Setting the lattice parameter a of ZnO (wurtzite) through adjustment of the share of Zn replaced by Cd

Using VASP with B1WC, a series of runs is made to locate the share of Zn replaced by Cd at which the lattice parameter a of ZnO (wurtzite) matches 3.2365 Å to within 0.0200 Å. Only the settings 0, 33.3, 50, 83.3 and 100 % are available for these runs.

A first calculation at 33.3 % returns 3.3571 Å. That is too high, but which way to go is not yet known from one run. A trial at 0 % gives 3.2258 Å. The result is within tolerance, which concludes the search.